This entry searches for the pressure at which the mean nearest-neighbour distance of ScTaO4 (Cmc2_1) is 1.942 Å, allowing 0.002 Å. SevenNet-l3i5 calculations in SevenNet supply the values. Runs are possible only at the following settings: 0, 5, 10 and 15 GPa.

The first run, at 0 GPa, gives 1.970 Å.

The value so far is too high. Since pressure usually brings the atoms closer together, the next run moves to 10 GPa, which gives 1.942 Å. With this result inside the tolerance, the search is complete after two runs.